LiPSe2 (Cc): finding the biaxial strain in the (100) plane that gives a wanted minimum direct gap

The aim here is to find the biaxial strain in the (100) plane at which LiPSe2 (Cc) has a minimum direct gap of 1.01 eV, to within 0.02 eV. The runs were done with PBE in VASP. Bear in mind that we can only look at 0, +0.8, +1.6 and +2.4 %, since those are the settings for which runs can be done here.

The first run, at 0 %, gives 0.96 eV.

The first run sat at one end of the available settings and its value came out too low. That leaves only the settings on one side, so the next run uses +0.8 %, which gives 1.04 eV. Here the available settings are simply too coarse. The target of 1.01 eV falls between neighbouring settings 0 % and +0.8 %, and neither result is within the tolerance. Interpolating in a straight line gives about +0.50 %. The closest actual result is 1.04 eV, for +0.8 %.